Search of crystals that contain palladium by Debye temperature

Among 12 crystals that contain palladium, which one has a Debye temperature of 256 K, within 6 K? Calculations with PET-OMAD-S in UPET check one candidate at a time.

Earlier calculations provide the volume per atom. The table shows it for each candidate.

```
candidate     structure  volume per atom (Å³)
AuPdSnSb           P3m1                  21.2
SrPd2       cubic Laves                  19.6
Pd6SnPb           Fm-3m                  16.1
Ca2AgPd2           Immm                  21.2
Al2Pd3           I4/mmm                  14.1
Pd2PtTe6            R-3                  23.9
PdPtSi2          Pmc2_1                  14.7
BaCaPd4Sb4       I4/mmm                  23.4
Ta2Pd5Ir5          P2/c                  14.7
ZrPdSi             Pnma                  16.1
PdPtSi             Amm2                  14.1
ZrPd3        Cu3Au type                  15.6
```

Earlier results for crystals that contain palladium show that a larger volume per atom mostly goes with a lower Debye temperature. We use this to choose.

Start with ZrPdSi. The result is 437 K.

The value is too high. A larger volume per atom should help, so we try Pd2PtTe6 (23.9 Å³). It gives 213 K.

The last two results give a straight line. The target lies at a volume per atom of about 22.4 Å³. Of the candidates left, BaCaPd4Sb4 is closest (23.4 Å³). It gives 210 K.

This is further from the target, not closer. So the volume per atom is not the only factor. We go on with the search after BaCaPd4Sb4. To bring the value up, we pick a crystal whose volume per atom is smaller: AuPdSnSb, at 21.2 Å³. The result is 193 K.

The rule of thumb did not hold for AuPdSnSb. Its result moved away from the target. The volume per atom is not all that counts. The search goes on. To raise the result, a candidate with a smaller volume per atom is needed, and SrPd2 (19.6 Å³) is calculated next, giving 252 K.

The result meets 256 K. This is the crystal we sought, found after five runs.